## Selection of crystals of three elements with a given volume per atom

Among 14 crystals of three elements, a crystal with a volume per atom within 0.9 Å³ of 19.9 Å³ is sought. Each candidate is calculated in turn with PBE, using the unnamed code.

The following table lists the mean atomic mass of each candidate, which is already available.

```
candidate                  mean atomic mass (u)
Ca2TeSe (P4/mmm)                          71.68
TaCrS3 (cubic perovskite)                 65.83
SrZr2O3 (I4/mmm)                          53.01
Na3SF (R-3c)                              24.01
BeCdS4 (I222)                             41.61
CdAgBr3 (R3m)                             92.00
YSc2Pt2 (P-3m1)                          113.80
Mn2SbN3 (R-3m)                            45.61
ScAl2As3 (P-62m)                          53.95
AlIn2As3 (Cc)                             80.23
AlIn3As4 (P-4m2)                          83.89
CuMoH6 (Pm-3m)                            20.69
Zn4BeO (P3m1)                             47.76
SrInCl3 (R-3c)                            61.76
```

Among crystals of three elements, a higher mean atomic mass has mostly gone with a larger volume per atom in earlier results, and the search uses this as a guide.

A first calculation for SrInCl3 gives 35.8 Å³. This is too high, so a crystal with a lower mean atomic mass is next: CuMoH6, with a mean atomic mass of 20.69 u. It gives 10.8 Å³. A straight line through the last two results puts the target at a mean atomic mass of about 35.64 u. Of the remaining candidates, BeCdS4 comes nearest (41.61 u) and gives 19.9 Å³. This result lies within the tolerance, so this crystal is the one looked for.